This search varies the pressure for AlP (zinc blende). The target is a lattice parameter a of 5.4364 Å, give or take 0.0060 Å. The calculations use PBEsol in Quantum ESPRESSO. We can run at 0, 1.5, 3 and 6 GPa. No other settings are possible.

We start at 0 GPa. The result is 5.4676 Å. The value so far is too high. We know that pressure usually shortens the lattice parameters. This points to 3 GPa as the next setting. It gives 5.4089 Å. Drawing a straight line through the last two results gives about 1.6 GPa. The nearest setting we can use is 1.5 GPa. There the value is 5.4372 Å. This is within the tolerance of the target, 5.4364 Å. The search ends here, after three runs.

The runs appear below in the order in which they were carried out.

```
pressure (GPa)   a (Å)
0               5.4676
3               5.4089
1.5             5.4372
```